For Li5BrCl4 (I4/mmm), the pressure giving a mean nearest-neighbour distance of 2.502 Å within 0.010 Å is located by calculations with PBEsol in the unnamed plane-wave code. Runs can be performed at 0, 4, 8, 12 and 16 GPa, and at no other setting.

A first calculation at 16 GPa gives 2.309 Å.

It is known that pressure usually brings the atoms closer together. As the value was too low, the search moved to 12 GPa, and the result was 2.342 Å.

The last step went in the right direction but not far enough. The next run, further on at 8 GPa, gives 2.384 Å.

The linear estimate from the last two runs is about −3.2 GPa. The run is made at 0 GPa, the nearest available setting, and gives 2.505 Å.

This lies within the tolerance of the target value, and the search ends here.